Calculations with PBE+D3(BJ) in GPAW 26.7.0 are used to find the strain along [100] under uniaxial stress at which the volume per atom of TiSiS2 (Pmm2) comes to 16.505 Å³, within 0.004 Å³. The available runs cover 0, +0.5, +1 and +1.5 % and nothing in between.

At 0 %, the first calculation yields 16.471 Å³.

It is known that stretching a crystal usually gives it more volume. With the current value too low, the search moves to +0.5 % and obtains 16.505 Å³.

This result falls inside the tolerance, and the search stops here.